Adjusting the strain along [110] under uniaxial stress to set the minimum direct gap of SiO2 (rutile)

In this section, the strain along [110] under uniaxial stress was sought at which the minimum direct gap of SiO2 (rutile) reached 5.52 eV to within 0.01 eV. The runs were made with WC in FLEUR MaX-R8.1. The crystal structures had been relaxed beforehand with PBEsol. Only the settings -3.6, -2.4, -1.2 and 0 % were open to calculation.

The value obtained in the first run, at -1.2 %, was 5.44 eV.

As the result lay below the target and the direction was not yet known, a second run was made at 0 %. This gave 5.33 eV.

The last two runs, joined by a straight line, pointed to about -2.1 %. The next run was therefore made at -2.4 %, the nearest setting available, and gave 5.52 eV.

Since the value was within the tolerance, the search concluded, having required three runs in all.

The entries in the table below follow the sequence in which the calculations were performed.

| strain (%) | minimum direct gap (eV) |
|---|---|
| -1.2 | 5.44 |
| 0 | 5.33 |
| -2.4 | 5.52 |